### BN (Fmm2): pressure needed for a given lattice parameter c

For BN (Fmm2), the question is which pressure gives a lattice parameter c of 4.340 Å within 0.001 Å. Each run is a rev-vdW-DF2 calculation in VASP. The entries for this crystal cover 0, 1, 2, 3 and 4 GPa and no other settings.

At 3 GPa, the starting point, the result is 4.330 Å. The value so far is too low. Since pressure usually shortens the lattice parameters, the next run uses 2 GPa, which gives 4.335 Å. A straight line through the last two runs reaches the target at about 1.0 GPa. The nearest available setting, 1 GPa, gives 4.340 Å. The result meets the target of 4.340 Å within the tolerance. The search is complete.